Here is our question. Which of 11 crystals of space group I-4m2 has a basal-plane lattice thermal conductivity at 300 K of 21 W/(m K), within 2 W/(m K)? We calculate the basal-plane lattice thermal conductivity at 300 K for one candidate at a time, using PET-MAD-S 1.6 in UPET. Here is a table of the Debye temperature for all candidates. The values come from earlier calculations.

```
candidate   elastic Debye temperature (K)
MgZn2SeS2                          323.69
MgZn4Te5                           218.15
AlB2N3                            1384.44
Zn3Cd2SeS4                         263.49
MgZn4O5                            419.03
Al2GaP3                            488.53
Ga2InAsP2                          333.99
Al3Sb2As                           308.44
Al3AsP2                            475.49
AlGa2As3                           338.66
Cd3SeS2                            192.57
```

We can use earlier results for crystals of space group I-4m2. In these, a higher Debye temperature usually comes with a higher basal-plane lattice thermal conductivity at 300 K. So the Debye temperature helps us choose.

1. We start with AlB2N3. The calculation gives 231 W/(m K).
2. The target is lower than this. We move to a crystal with a lower Debye temperature. That is Al3Sb2As, at 308.44 K. The result is 37 W/(m K).
3. By a straight line through the last two points, the target lies near 219.70 K in Debye temperature. MgZn4Te5 (218.15 K) is nearest and gives 21 W/(m K).

This crystal is the one we wanted. The search ends after three runs.